Using PBEsol in SIESTA, we search for the biaxial strain in its plane at which the mean nearest-neighbour distance of VSe2 (single layer) equals 2.494 Å to within 0.001 Å. We should keep in mind that runs are possible only at 0, +0.8, +1.6 and +2.4 %.

At 0 %, the first calculation gives a value of 2.489 Å. To correct a value that is too low, we use the fact that stretching a crystal usually moves its atoms apart. It points to +1.6 % as the next setting, for which we find 2.500 Å. If we draw a straight line through the last two results, it meets the target at roughly +0.73 %. We therefore run at +0.8 %, the closest setting available, and obtain 2.494 Å. The result therefore lies close enough to the target of 2.494 Å, and we stop after three runs.